In this example, runs with HSE06 in VASP 6.6.1 are made at different settings of share of As replaced by Sb until the lattice parameter a of Be2SiSnAs4 (I-4) lies within 0.0200 Å of 5.4589 Å. For this question, the available settings are 0, 25, 50, 75 and 100 % only.

The search starts at 25 %. The result there is 5.5793 Å. The result exceeds the target, but from one run alone the direction of change is unknown. A second run at 75 % gives 5.8123 Å.

The value moved away from the target, so the direction is reversed. At 0 % the result is 5.4594 Å. The result lies within the tolerance of the target value, and the search stops after three runs.